## Finding the share of Cs replaced by Rb that gives CsAu (CsCl type) a chosen mean nearest-neighbour distance

At which share of Cs replaced by Rb does the mean nearest-neighbour distance of CsAu (CsCl type) come to 3.553 Å, within 0.008 Å? I used r2SCAN calculations in VASP 6.6.1 to find out. Calculations are possible at 0, 25, 50, 75 and 100 % only, and at no other setting.

The first run, at 25 %, gives 3.673 Å.

The value is too high. With a single run the direction is not yet clear, so I tried 75 % next, which gives 3.595 Å.

Not yet far enough, though in the right direction. At 100 % the result is 3.551 Å.

I accepted this value, since it lies within the tolerance, and made no further runs.

All runs are collected in the following table in the order in which they were carried out.

```
share replaced (%)  mean nearest-neighbour distance (Å)
25                                                3.673
75                                                3.595
100                                               3.551
```